### Screening crystals of space group Imm2 that contain sulfur for a target minimum direct gap

We search 10 crystals of space group Imm2 that contain sulfur for one with a minimum direct gap of 1.42 eV within 0.09 eV, calculating minimum direct gap with GLLB-SC in GPAW 26.7.0 for one candidate at a time. The calculations used structures relaxed at the PBEsol level.

Known values of mean atomic mass for all candidates are as follows.

```
candidate   mean atomic mass (u)
Zn2HgSeS2                     79
Cd2HgS3                       87
Zn2BeSeS2                     47
Zn5TeSe2S2                    68
ZnCd2SeS2                     72
CsTlP2S6                      59
MgZn2SeS2                     50
Cd5SeS4                       77
Cd5TeSe2S2                    91
ZnCd2S3                       64
```

Among crystals of space group Imm2 that contain sulfur, previous calculations indicate that those with a higher mean atomic mass mostly have a smaller minimum direct gap, which is used to select the next candidate.

Initial candidate: Cd5SeS4, with 2.02 eV. Since the result is too high, the next candidate has a higher mean atomic mass. Cd2HgS3, with 87 u, gives 1.50 eV. The crystal therefore matches the target of 1.42 eV within tolerance, after two runs.